For Mg3HgO4 (Cmmm), I searched for the biaxial strain in the (100) plane that gives a minimum direct gap of 1.099 eV, within 0.005 eV. The runs used PBE in VASP. The settings available to me are -2.25, -1.5, -0.75 and 0 %, and nothing in between.

At -2.25 %, the first result is 1.142 eV. My first run sat at the very end of the available settings. Its value came out too high. So the search can only move in one direction. I ran -0.75 % next. The result is 1.070 eV. The linear estimate from the last two runs is about -1.35 %. I used -1.5 %, the closest setting, and got 1.102 eV. That is within the tolerance, so the search stops here.